Among 12 crystals of three elements, the aim is one with a minimum direct gap of 4.19 eV, give or take 0.20 eV. The minimum direct gap is calculated with LAK in VASP 6.6.1 for one candidate after another. These values rest on structures that had already been relaxed with a different method, PBE. Each candidate comes with a known mean atomic mass, shown in the following table.

```
candidate  structure  mean atomic mass (u)
GaInN2            Cm                 53.14
Ru4SiGe3          R3                 81.28
Cd4Se3S        Pm-3m                 89.83
YScO3           P2/m                 36.37
Ag2SO4          Fddd                 44.54
Si3Sn2C5        P3m1                 38.17
LiBF4           Cmcm                 15.62
NaYbS2          R-3m                 65.04
Ge2SiN4        I-42d                 32.77
Si5GeN8           Pm                 23.22
Na4I3Cl        Pm-3m                 63.51
WMo2Si6         C222                 60.47
```

Earlier results for crystals of three elements show that those with a higher mean atomic mass mostly have a smaller minimum direct gap, which helps guide the choice. A calculation for Ag2SO4 opens the search and yields 1.92 eV. Since the value is below the target, Si5GeN8 follows, its mean atomic mass of 23.22 u being lower. It returns 4.97 eV. A straight line through the last two results puts the target at a mean atomic mass of about 28.67 u. Of the candidates left, Ge2SiN4 comes nearest (32.77 u), and it gives 3.37 eV. After three runs, the search ends without a match. Judging by the results so far and the rule that steered the search, the crystal being sought should have a mean atomic mass between 23.22 u and 32.77 u, yet none of the untried candidates falls in that range. The nearest result came from Si5GeN8, at 4.97 eV.